The goal is a volume per atom of 35.06 Å³ for CdGeI4 (Pm), with a tolerance of 0.03 Å³. We vary the strain along [010] under uniaxial stress and calculate each case with PBE+D3(BJ) in VASP. Only a fixed set of settings can be run: -2.25, -1.5, -0.75 and 0 %.

At 0 %, the starting point, the value comes out as 35.35 Å³. Here the result is too high. Since stretching a crystal usually gives it more volume, we can tell where to look rather than guess. The next run uses -0.75 %, and it yields 35.24 Å³. A straight line through the last two runs reaches the target at about -1.98 %. The nearest available setting is -2.25 %, which gives 34.99 Å³. Following the straight line through the last two runs leads to about -1.83 %. So the next run is at -1.5 %, which yields 35.12 Å³. No setting gives a result within the tolerance. The target, 35.06 Å³, lies between the results for the neighbours -2.25 % and -1.5 %. The closer of these is -1.5 %, at 35.12 Å³. If we interpolate linearly, the target would be reached at about -1.85 %.